Formation energy among crystals that contain aluminium

Problem: find one of 9 crystals that contain aluminium with a formation energy of -0.2837 eV/atom, allowing 0.0400 eV/atom. Calculations use LDA in CP2K, one candidate at a time. From earlier calculations, the candidates have the following mean nearest-neighbour distance:

| candidate | mean nearest-neighbour distance (Å) |
|---|---|
| ScAlCu2O4 (P2/m) | 1.859 |
| GaAl3As4 (P-43m) | 2.437 |
| CaMgAl8Co2 (Cmmm) | 2.476 |
| Al2GaIn2N5 (R3m) | 1.936 |
| Al3GaSb2As2 (P3m1) | 2.494 |
| InAlN2 (Pmn2_1) | 1.934 |
| Y2AlInN4 (P-4m2) | 2.099 |
| Mg3Al2Si3N8 (Pm) | 1.800 |
| Al3AsP2 (Pmn2_1) | 2.363 |

Earlier results for crystals that contain aluminium show that those with a larger mean nearest-neighbour distance mostly have a higher formation energy. This guides the choice of the next candidate.

We begin with ScAlCu2O4 and obtain -2.4375 eV/atom. The result is below target, so a larger mean nearest-neighbour distance is called for. Al3GaSb2As2 has 2.494 Å and comes out at -0.2733 eV/atom. Since this agrees with the target -0.2837 eV/atom, the crystal sought has been found.